**Search over biaxial strain in the (001) plane for a target mean nearest-neighbour distance in AlP (zinc blende)**

Calculations with TPSS in VASP serve to locate the biaxial strain in the (001) plane at which AlP (zinc blende) reaches a mean nearest-neighbour distance of 2.3644 Å, within 0.0020 Å. The available settings were limited to -1.5, 0, +1.5 and +3 %.

A first run is made at 0 % and gives 2.3775 Å. The value so far is too high. Since stretching a crystal usually moves its atoms apart, the next setting is −1.5 %, which gives 2.3658 Å. That result lies close enough to 2.3644 Å, so no further run is needed.